At which pressure does the lattice parameter a of BiO2 (P4_2/mnm) reach 5.1147 Å, within 0.0060 Å? This section answers the question with PBEsol calculations in Quantum ESPRESSO. Calculations are available only at 0, 2, 4 and 8 GPa.

At 4 GPa, the starting point, the value is 5.0495 Å. So far the value is too low. It is known that pressure usually shortens the lattice parameters. The next run accordingly used 2 GPa and obtained 5.0799 Å. A linear estimate from the last two runs places the target near −0.3 GPa. The closest setting that can be used is 0 GPa, and it yields 5.1123 Å. This lies within the tolerance, and the search ends after three runs.